Searching crystals that contain indium for a crystal with a given minimum direct gap

Among 9 crystals that contain indium, the search looks for one with a minimum direct gap of 1.5 eV, within 0.1 eV. Each candidate is calculated separately with LDA in CP2K.

For all candidates, the mean atomic mass is known beforehand:

| candidate | structure | mean atomic mass (u) |
|---|---|---|
| AlGa3In2N6 | Cm | 45.82 |
| Al2InBAs4 | Pm | 59.91 |
| Al3GaInAs5 | R3m | 64.01 |
| InB7N8 | Cmm2 | 18.91 |
| In2IBr | Amm2 | 109.11 |
| AlIn2Sb3 | P3m1 | 103.65 |
| AlIn2N3 | I-4m2 | 49.77 |
| ScIn5N6 | P31m | 58.59 |
| Sc2AlInN4 | Pmmm | 35.97 |

In crystals that contain indium, the minimum direct gap is mostly smaller when the mean atomic mass is higher, as earlier results show. The search uses this trend to pick candidates.

The first run, for Al3GaInAs5, yields a minimum direct gap of 0.5 eV. Too low. The next candidate, Sc2AlInN4, has a lower mean atomic mass of 35.97 u and gives 0.7 eV. With the value too low, InB7N8 follows, with a lower mean atomic mass of 18.91 u. It yields 2.6 eV. The search ends without a match. Based on the results so far and the rule that guided the search, the wanted crystal should have a mean atomic mass between 18.91 u and 35.97 u, but none of the untried candidates falls in this range. The closest result came from Sc2AlInN4, with 0.7 eV.